## Tuning the mean nearest-neighbour distance of ScAl2N3 (Cm) by strain along [100] under uniaxial stress

I need the strain along [100] under uniaxial stress at which ScAl2N3 (Cm) has a mean nearest-neighbour distance of 1.9341 Å, with a tolerance of 0.0006 Å. To find it I ran PBE calculations in VASP 6.6.1 at several settings. Only the following settings can be run: -1.2, 0, +1.2 and +2.4 %.

At 0 % the result is 1.9304 Å. It is known that stretching a crystal usually moves its atoms apart. The value I have is too low, so I stepped to +2.4 % on the appropriate side and obtained 1.9384 Å. From the last two runs, a linear estimate points to about +1.1 %, so I chose +1.2 % as the nearest available setting. It gives 1.9344 Å. The result is within tolerance of the target, so no further runs are needed. Total: three runs.

For reference, I have collected all runs in the table that follows, in the order in which they were made.

| strain (%) | mean nearest-neighbour distance (Å) |
|---|---|
| 0 | 1.9304 |
| 2.4 | 1.9384 |
| 1.2 | 1.9344 |